### A search among crystals that contain molybdenum for a given density of states near the Fermi level

Which of 11 crystals that contain molybdenum has a density of states near the Fermi level of 0.27 states/eV per atom, within 0.01 states/eV per atom? The density of states near the Fermi level is calculated with PBEsol+SOC in VASP 6.6.1, one candidate at a time. Previously calculated values of volume per atom are as follows.

| candidate | volume per atom (Å³) |
|---|---|
| NbMo3 (Fm-3m) | 15.85 |
| Mo2AsP (P-6m2) | 14.94 |
| TiMoN2 (P-3m1) | 9.61 |
| TaMo3 (Fm-3m) | 15.80 |
| VMo3 (Fm-3m) | 14.70 |
| VMo (CsCl type) | 14.01 |
| TiMo3 (Fm-3m) | 15.21 |
| Mo2SbAs (P-6m2) | 17.44 |
| ZrMoN2 (P-3m1) | 10.85 |
| Mo2BAs (P-6m2) | 13.26 |
| Mo2AsN (P-6m2) | 12.62 |

The choice of candidates follows a trend seen in earlier results for crystals that contain molybdenum, where a larger volume per atom mostly goes with a higher density of states near the Fermi level. The first candidate is NbMo3, with a calculated density of states near the Fermi level of 0.53 states/eV per atom. Since the value exceeds the target, a crystal with a smaller volume per atom is chosen next. This is ZrMoN2, at 10.85 Å³, which gives 0.31 states/eV per atom. Drawing a straight line through the two latest results gives a volume per atom of roughly 9.94 Å³. Among the candidates left, TiMoN2 (9.61 Å³) is closest and gives 0.27 states/eV per atom. This crystal therefore meets the criterion, and the search stops after three runs.